Target for this series: a lattice parameter a of 7.6522 Å for GaIn5Sb3As3 (Pm), within 0.0060 Å, by adjusting the share of As replaced by P. Calculations are done with PBEsol in VASP 6.6.1. Calculations could be carried out only at the following settings: 0, 33.3, 66.7 and 100 %.

Starting at 33.3 %, the calculation yielded 7.6177 Å.

The value falls short of the target, and one run alone does not indicate the direction. A second run at 100 % gave 7.5362 Å.

A linear estimate from the last two results places the target near 5 %. The run at 0 %, the closest setting available, gave 7.6557 Å.

This result falls within the accepted tolerance around the target of 7.6522 Å. No further setting was tested.